Calculations with r2SCAN in VASP 6.6.1 were used to find the pressure at which the mean nearest-neighbour distance of GaAs (zinc blende) is 2.4249 Å, within 0.0030 Å. There are no runs outside 0, 1.5, 3 and 6 GPa, so intermediate settings cannot be checked.

I began at 0 GPa and got 2.4541 Å. The value so far is too high. Since pressure usually brings the atoms closer together, the next setting to try is 3 GPa, which gives 2.4235 Å. The target was 2.4249 Å, and this result is within the tolerance, which ends the search.